Setting the phonon-limited resistivity at 300 K of LaB6 (Pm-3m) through the biaxial strain in the (001) plane

At what biaxial strain in the (001) plane does the phonon-limited resistivity at 300 K of LaB6 (Pm-3m) reach 6.88 μΩ cm, to within 0.06 μΩ cm? This is answered with a series of PBEsol calculations in the unnamed code. No intermediate settings are available, as runs are limited to -2.4, -1.6, -0.8 and 0 %.

We start at -1.6 %, which gives 6.03 μΩ cm.

Too low. A single run cannot indicate the direction of change, so we try -0.8 % next, which gives 6.44 μΩ cm.

The last two runs, joined by a straight line, point to about +0.06 %. Running at the nearest available setting, 0 %, gives 6.92 μΩ cm.

The result is close enough to 6.88 μΩ cm, and the search stops here after three runs.